The question is at what pressure the mean nearest-neighbour distance of Si5SnC6 (C2) equals 1.853 Å, give or take 0.002 Å. Each run is an r2SCAN calculation in VASP 6.6.1. Only a fixed set of settings can be run here: 0, 5, 10, 15 and 20 GPa.

We start at 0 GPa and get 1.904 Å. So far the result is too high. We know that pressure usually brings the atoms closer together. That points to 5 GPa, which gives 1.890 Å. The last two runs, joined by a straight line, point to about 18.2 GPa. So the next run is at 20 GPa, the nearest setting available, and it gives 1.854 Å. That matches 1.853 Å within the tolerance, so no more runs are needed.